Calculations with PET-MAD-S 1.6, performed in UPET 0.3.1, are used to determine the biaxial strain in the (111) plane at which K2NaAlF6 (Fm-3m) attains a volume per atom of 12.964 Å³, within 0.020 Å³. The setting can take only the values -2.25, -1.5, -0.75 and 0 %, and no others are available for calculation.

The first run, at 0 %, gives 13.193 Å³. At this stage the result was too high. It is known that stretching a crystal usually gives it more volume. Accordingly, the search moved to −0.75 %, where the calculated value was 13.070 Å³.

A straight line through the last two runs reaches the target at about −1.40 %. The nearest available setting, −1.5 %, gives 12.952 Å³. This result lies within the tolerance, and the search ended.